### Search over pressure for a target lattice parameter b in Sc2AlInN4 (Pmmm)

The question for this part of the work was at what pressure the lattice parameter b of Sc2AlInN4 (Pmmm) comes to 4.340 Å, within 0.006 Å. We answered it with PET-MAD-S 1.6 calculations in UPET. Our runs are restricted to 0, 5, 10, 15 and 20 GPa, which means any answer must come from among these points.

The search opened with a run at 0 GPa, which gave 4.463 Å. Since pressure usually shortens the lattice parameters, and the value found so far was too high, the search shifted to 5 GPa, where the result was 4.426 Å.

From a linear estimate based on the last two runs we expected the target at about 16.6 GPa, so we ran at 15 GPa, the closest setting available, and obtained 4.365 Å. A linear estimate from the latest two points places the target at roughly 19.1 GPa, and the run at the nearest setting, 20 GPa, returned 4.338 Å. The run at 20 GPa gave 4.338 Å, which satisfies the target of 4.340 Å. In total the search took four runs.